Cu3Ag9Sn4 (Pm): finding the biaxial strain in the (010) plane that gives the wanted density

The question is at what biaxial strain in the (010) plane the density of Cu3Ag9Sn4 (Pm) reaches 10.137 g/cm³, to within 0.020 g/cm³. It is answered by calculations with PBEsol in VASP 6.6.1. Only -4.5, -3, -1.5 and 0 % are on offer as run settings.

We begin at 0 %, which gives 9.915 g/cm³. Current result too low. Physically, stretching a crystal usually lowers its density. That points towards -1.5 %, which returns 10.064 g/cm³. The last step went the right way but not far enough, so the next run is at -3 %, further on. It gives 10.183 g/cm³. No setting hits the target. -3 % and -1.5 % are neighbours and 10.137 g/cm³ lies between their results, but neither is within the tolerance. Closest is -3 % at 10.183 g/cm³. A straight line between the two reaches 10.137 g/cm³ at about -2.4 %.